### Finding the biaxial strain in the (0001) plane that gives TiO2 (P3_121) a desired minimum direct gap

Suppose we need the minimum direct gap of TiO2 (P3_121) to be 3.495 eV, within 0.005 eV. Calculations with PBEsol in GPAW 26.7.0 tell us which biaxial strain in the (0001) plane achieves this. Calculations are available only at the following settings: 0, +1.2, +2.4 and +3.6 %.

Starting at 0 %, the result is 3.506 eV.
Starting at the limit of the range, the first run gave too high a value. The remaining settings all lie on one side of it. Of these, +1.2 % comes next. Its run gives 3.483 eV.
The two neighbouring settings 0 % and +1.2 % bracket the target of 3.495 eV, and neither comes within the tolerance. The nearer result belongs to 0 % and equals 3.506 eV. Drawing a straight line between the two results suggests that the target would be reached at about +0.6 %.